The question here is simple: which thickness of a film with (10-10) faces gives AlN (wurtzite) a band gap of 2.744 eV, to within 0.009 eV? We answer it step by step with PBEsol calculations in Quantum ESPRESSO 7.5. Runs are possible at 5.4, 8.1, 10.8 and 13.5 Å, and at no other settings in between or beyond these.

Our first calculation is at 5.4 Å. The result is 2.575 eV. As the first run was made at an end of the range and fell short, there is just one direction left to explore. Trying 8.1 Å gives 2.576 eV. The last step went the right way but not far enough, so we go further, to 10.8 Å. This gives 2.681 eV. Since the last step did not go far enough, we carry on in the same direction to 13.5 Å and obtain 2.746 eV. The result is close enough to the target value of 2.744 eV, so no further runs are needed.

The table below lists every run described above, in the order in which they were carried out.

```
thickness (Å),band gap (eV)
5.4,2.575
8.1,2.576
10.8,2.681
13.5,2.746
```